### Search among crystals of space group P4/nmm that contain fluorine for a target mean nearest-neighbour distance

Among 13 crystals of space group P4/nmm that contain fluorine, one with a mean nearest-neighbour distance of 2.8036 Å, within 0.0200 Å, was sought. Each candidate was calculated in turn with r2SCAN in VASP.

The table below lists the known mean atomic mass of each candidate.

```
candidate  mean atomic mass (u)
CaMnSbF                   58.94
BaCdPF                    74.93
SrAgSF                    61.64
CaFePF                    36.47
PbIF                     117.70
MnPbSbF                  100.72
BaCdSbF                   97.62
BaIF                      94.41
CaFeSbF                   59.17
CaHgF4                    52.78
SrIF                      77.84
BaSrF4                    50.16
HgHF                      73.53
```

Previous results for crystals of space group P4/nmm that contain fluorine indicated that the mean nearest-neighbour distance mostly rose with the mean atomic mass, those with a higher mean atomic mass having a larger mean nearest-neighbour distance. The search followed this.

First, CaFePF was calculated: 2.2525 Å. Too low, so the search moved to a higher mean atomic mass, choosing BaIF at 94.41 u. It gave 2.9971 Å. Drawing a straight line through the last two results gave a mean atomic mass of about 79.35 u. SrIF, at 77.84 u, was closest among those left and gave 2.8165 Å. The crystal sought had been found, after three runs.